### Identifying a crystal with a chosen band gap among crystals that contain oxygen

We search 15 crystals that contain oxygen for one with a band gap of 3.5 eV to within 0.3 eV, computing each candidate in turn with r2SCAN in the unnamed plane-wave code. Below, each candidate is given with its shortest interatomic distance from prior calculations.

```json
[
  {"candidate": "BiVO4", "structure": "I4_1/a", "shortest distance (Å)": 1.723},
  {"candidate": "CaO", "structure": "rock salt", "shortest distance (Å)": 2.397},
  {"candidate": "K2CaC2O6", "structure": "R-3m", "shortest distance (Å)": 1.288},
  {"candidate": "SiO2", "structure": "P3_221", "shortest distance (Å)": 1.612},
  {"candidate": "CaTiO3", "structure": "cubic perovskite", "shortest distance (Å)": 1.926},
  {"candidate": "TiO2", "structure": "rutile", "shortest distance (Å)": 1.948},
  {"candidate": "KNbO3", "structure": "cubic perovskite", "shortest distance (Å)": 1.998},
  {"candidate": "LiTaO3", "structure": "R3c", "shortest distance (Å)": 1.910},
  {"candidate": "Ga2O3", "structure": "corundum", "shortest distance (Å)": 1.925},
  {"candidate": "Li2O", "structure": "antifluorite", "shortest distance (Å)": 1.980},
  {"candidate": "PbTiO3", "structure": "cubic perovskite", "shortest distance (Å)": 1.968},
  {"candidate": "CsVO3", "structure": "cubic perovskite", "shortest distance (Å)": 1.983},
  {"candidate": "Al2O3", "structure": "corundum", "shortest distance (Å)": 1.856},
  {"candidate": "SiO2", "structure": "rutile", "shortest distance (Å)": 1.760},
  {"candidate": "IrO2", "structure": "rutile", "shortest distance (Å)": 1.958}
]
```

The choice of the next candidate follows a trend seen in earlier results for crystals that contain oxygen: a larger shortest interatomic distance mostly accompanies a smaller band gap.

We start with PbTiO3, which gives 1.9 eV.

The value is too low. Next comes SiO2 (rutile), with a smaller shortest interatomic distance of 1.760 Å, giving 6.5 eV.

Drawing a straight line through the last two results suggests a shortest interatomic distance near 1.896 Å. The nearest remaining candidate is LiTaO3 (1.910 Å), giving 4.4 eV.

The value is too high. Next comes IrO2, with a larger shortest interatomic distance of 1.958 Å, giving 0.0 eV.

This is too low, so a crystal with a smaller shortest interatomic distance follows: Ga2O3, with 1.925 Å. It gives 3.5 eV.

With the target of 3.5 eV met, this crystal is the one sought, found after five runs.